## Finding the right pressure for a chosen density in WMoO6 (P4/mmm)

For WMoO6 (P4/mmm), the aim is a density of 5.712 g/cm³, within 0.010 g/cm³. The question is what pressure gets there, and PBE calculations in VASP answer it. Not every setting is open to calculation. Runs can be carried out at 0, 2.5, 5, 7.5 and 10 GPa only.

At 5 GPa, the starting point, the result is 5.688 g/cm³. The result so far is too low, and physics points the way: pressure raises the density. Moving accordingly to 10 GPa gives 5.802 g/cm³. Since 5 GPa and 10 GPa bracket the target, 7.5 GPa, which lies between them, comes next. The result is 5.746 g/cm³. The search ends without a match. The settings 5 GPa and 7.5 GPa are neighbours, and the target of 5.712 g/cm³ lies between their results, yet neither comes within the tolerance. The closer of the two is 5 GPa, with 5.688 g/cm³, and a straight line between the two results reaches the target at about 6.0 GPa.